I want to find the share of Sr replaced by Ba at which Sr3CdFe2O6 (C2/m) has a maximum atomic spin moment of 2.888 μB, to within 0.003 μB. The runs use vdW-DF-cx in SIESTA 5.4.2. For reference, the settings that can be run are 0, 33.3, 66.7 and 100 %. Values in between cannot be computed directly.

Starting at 0 %, the calculation gives 2.719 μB. The starting point was the extreme setting, and the value it produced was too low. Because no setting lies further out, the remaining candidates are all on one side. Running 66.7 % gives 2.889 μB. This meets the target of 2.888 μB within the tolerance, which ends the search. Interpolated between the runs, 2.888 μB exactly corresponds to roughly 66.3 %.